Strain along [010] under uniaxial stress needed for a given uniaxial stress of AlGaIn2As2N2 (P2)

Which strain along [010] under uniaxial stress gives AlGaIn2As2N2 (P2) a uniaxial stress of −0.88 GPa, within 0.09 GPa? Runs with MACE-MPA-0 in MACE 0.3.16 are used to find it. Runs are available only at -1.6, -0.8, +0.8 and +1.6 %.

Run one is at +1.6 % and gives 0.91 GPa. So far the result is too high. Because more stretching needs more tensile stress, the search moved to −0.8 %. That run gave −0.45 GPa.

A linear estimate from the last two runs puts the target near −1.56 %. The closest setting is −1.6 %, which gives −0.89 GPa. The search finished after three runs. The last result is within the tolerance.